At what pressure does the volume per atom of Al6CuPt (P4/mmm) reach 14.43 Å³, to within 0.07 Å³? We answer this with calculations using PBEsol in VASP 6.6.1. The runs are restricted to 0, 3, 6 and 12 GPa, and no other settings can be used.

The first calculation is made at 6 GPa and gives 14.31 Å³.

The current value is too low, and pressure lowers the volume per atom. This points towards 3 GPa, where the result is 14.64 Å³.

Although 14.43 Å³ falls between the results for 3 GPa and 6 GPa, neither is close enough, and there is no setting between them to try. We therefore report 6 GPa, at 14.31 Å³, as the closest. Interpolating linearly between the two suggests the target would be reached at about 4.9 GPa.